12 crystals that contain rubidium are candidates. Target transverse speed of sound: 2.1 km/s, within 0.1 km/s. Each is calculated in turn with PBEsol in VASP 6.6.1.

The volume per atom of each candidate is known from earlier calculations.

\begin{tabular}{lrr}
\hline
candidate & structure & volume per atom (Å³) \\
\hline
Rb2KVO8 & I-42m & 15.176 \\
Rb6TeSe2 & Immm & 44.541 \\
RbLaSn2O6 & P4/mmm & 13.560 \\
Rb2NiO2 & I4/mmm & 22.096 \\
CsRb3Cl4 & Pm-3m & 36.795 \\
RbSnI3 & cubic perovskite & 46.466 \\
RbInSe2 & R-3m & 28.278 \\
RbLuTe2 & R-3m & 34.884 \\
RbBrO3 & R3m & 17.640 \\
CsRbPt3S4 & Fmm2 & 25.670 \\
Cs3RbI4 & Pm-3m & 54.318 \\
RbSnF3 & cubic perovskite & 20.371 \\
\hline
\end{tabular}

In earlier results for crystals that contain rubidium, the transverse speed of sound is mostly lower when the volume per atom is larger. This is used to pick candidates.

First candidate: RbInSe2, transverse speed of sound 1.9 km/s.

The result is too low, so CsRbPt3S4 follows, its volume per atom smaller at 25.670 Å³. Result 1.2 km/s.

CsRbPt3S4 moved away from the target, against the rule of thumb, so volume per atom is not all that counts. The search continues. The next candidate, RbLaSn2O6, has a smaller volume per atom of 13.560 Å³, chosen because the last result was too low. Its result is 3.6 km/s.

The last two results, joined by a straight line, reach the target at a volume per atom of approximately 21.129 Å³. The next candidate is therefore RbSnF3 (20.371 Å³), giving 1.9 km/s.

By a straight line through the last two points, the target lies near 19.570 Å³ in volume per atom. RbBrO3 (17.640 Å³) is nearest and gives 1.8 km/s.

Contrary to the guide, RbBrO3 is further off. Volume per atom alone does not set the result. Continuing. To bring the value up, we move to a smaller volume per atom and take Rb2KVO8, at 15.176 Å³. The calculation gives 2.0 km/s.

This crystal lies within tolerance of the target, and the search is complete.